Screening of crystals that contain strontium with respect to formation energy

The aim was to find which of 14 crystals that contain strontium has a formation energy of -1.36 eV/atom to within 0.08 eV/atom. Candidates were calculated one after another with VASP at the PBEsol level.

The following table gives the known mean atomic mass for each candidate.

\begin{tabular}{lr}
\hline
candidate & mean atomic mass (u) \\
\hline
Sr3LiAsO6 (R-3c) & 40.07 \\
SrMg2Sb2 (P-3m1) & 75.95 \\
SrCa2Te3 (C2/m) & 91.76 \\
Ba2SrSc2S6 (I4mm) & 58.60 \\
Sr2FeBiO6 (P4/mmm) & 53.61 \\
Sr5Br8Cl2 (P4/n) & 76.55 \\
Sr3HfNb2O9 (P-3m1) & 51.41 \\
BaSrAl2As2 (Pm) & 71.46 \\
SrCaSbI (Pmmm) & 94.09 \\
SrSnBi2O6 (Fm-3m) & 72.03 \\
BaSrSi (half-Heusler) & 84.35 \\
Sr2MoO4 (I4/mmm) & 47.88 \\
Sr2BN2Cl (R-3m) & 41.59 \\
Sr2ZnAs2 (I4/mmm) & 78.09 \\
\hline
\end{tabular}

Among crystals that contain strontium, a higher mean atomic mass has been found in earlier results to go mostly with a higher formation energy, and the selection was guided accordingly. For Sr3HfNb2O9, the first candidate, the formation energy was calculated as -3.12 eV/atom. The result lay below the target. Accordingly, a candidate with a higher mean atomic mass was selected, namely SrCa2Te3 (91.76 u), which gave -1.67 eV/atom. Since the value fell short of the target, SrCaSbI, with a higher mean atomic mass of 94.09 u, was calculated next, yielding -1.29 eV/atom. This crystal is therefore the one that was sought, and the search was ended.